For BaO (NiAs type), we want to find the pressure at which the minimum direct gap comes to 2.28 eV, within 0.01 eV. We answer this with calculations using PBEsol in FLEUR MaX-R8.1. The atomic positions and cell shapes come from an earlier relaxation with HSE06. We cannot choose any setting we like here. The only ones we can run are 0, 4, 8, 12 and 16 GPa.

To start, we run the calculation at 0 GPa. It gives 2.46 eV. A value that is too high at an extreme setting narrows the search a good deal: only the settings on one side are left. Following this, we move on to 4 GPa. The calculation gives 2.43 eV. The last step went the right way but not far enough, so the next run is at 8 GPa, further on. It gives 2.38 eV. A linear estimate from the last two runs puts the target at about 16.0 GPa. The nearest setting we can use is 16 GPa, which gives 2.28 eV. That result lies within the tolerance, and we can stop here. The search took four runs.